# Biaxial strain in the (001) plane needed for a chosen maximum atomic spin moment in LaMn4Al8 (I4/mmm)

Which biaxial strain in the (001) plane brings the maximum atomic spin moment of LaMn4Al8 (I4/mmm) to 2.101 μB within 0.006 μB? Runs with PBEsol in Quantum ESPRESSO answer this. The available settings are -2.25, -1.5, -0.75 and 0 %. No other settings can be run.

First run: −0.75 %, giving 2.140 μB. Above target. With only one run the direction is unclear, so we test 0 %, which gives 2.179 μB.

A straight line through the last two runs reaches the target near −1.50 %. The closest available setting is −1.5 %, which gives 2.099 μB. This is within the tolerance, so the search ends.